Matching a target volume per atom among crystals that contain nitrogen

The aim is to find, among 11 crystals that contain nitrogen, one whose volume per atom is 10.336 Å³ within 0.200 Å³. Candidates are done one at a time, with SevenNet-0+D3(BJ) in SevenNet. Known beforehand is the mean atomic mass of every candidate:

| candidate | mean atomic mass (u) |
|---|---|
| ScAlInN3 (P3m1) | 38.13 |
| CuPbH12N2O6 (P-1) | 18.49 |
| LiNO3 (R-3c) | 13.79 |
| Ti2BrN2F (Pmm2) | 37.11 |
| Ca3BN3 (P4/mmm) | 24.72 |
| YSc4AlN6 (Cm) | 31.65 |
| AlB3N4 (Pmm2) | 14.43 |
| ZrSi5N8 (F-43m) | 24.55 |
| Sc3AlN4 (P-43m) | 27.23 |
| Hf4SN4O (Cm) | 81.80 |
| Sc4AlN5 (C2/m) | 27.68 |

In crystals that contain nitrogen, mean atomic mass and volume per atom mostly rise together, according to earlier results. So a higher mean atomic mass points to a larger volume per atom. This guides the choice.

The first calculation, for Hf4SN4O, gives 19.863 Å³. Since this exceeds the target, the search moves to a lower mean atomic mass. Sc4AlN5 has 27.68 u and gives 10.613 Å³. The linear estimate from the last two results is a mean atomic mass of about 26.06 u. Among the remaining candidates, Sc3AlN4 is nearest, with 27.23 u. The result is 13.255 Å³. This is a step away from the target, contrary to the rule of thumb. The mean atomic mass of Sc3AlN4 did not predict it well. The search continues. Since the value is too high, the search turns to a lower mean atomic mass, choosing LiNO3 (13.79 u). It gives 9.635 Å³. A linear estimate from the last two results gives a mean atomic mass of about 16.39 u. The nearest remaining candidate is AlB3N4, with 14.43 u. Its result is 10.305 Å³. This crystal meets the target of 10.336 Å³. The search stops here.